The question is which of 11 crystals of two elements reaches a density of 16.81 g/cm³, with a tolerance of 0.40 g/cm³. PBE calculations in VASP 6.6.1 test one candidate at a time. The known mean atomic masses of the candidates are listed below.

```
candidate   structure  mean atomic mass (u)
YN           P6_3/mmc                    51
Be2S           P4/mmm                    17
PdGe            Fd-3m                    90
Ge3Sn2         P4/mmm                    91
KLi         rock salt                    23
CaB              R-3m                    25
W3Si2           Pm-3m                   122
CoW3       Cu3Au type                   153
Ta3Si2          P-3m1                   120
B5P              C2/m                    14
Rh2C             R-3m                    73
```

Among crystals of two elements, a higher mean atomic mass mostly goes with a higher density, according to earlier results. The choice of candidate follows this.

The first candidate is Rh2C, and its density comes out as 10.13 g/cm³. Since the value is too low, W3Si2 follows, with its higher mean atomic mass of 122 u. The result is 11.31 g/cm³. That is too low, so a crystal with a higher mean atomic mass comes next: CoW3, with 153 u. It gives 17.07 g/cm³. This crystal meets the target within the tolerance, which ends the search.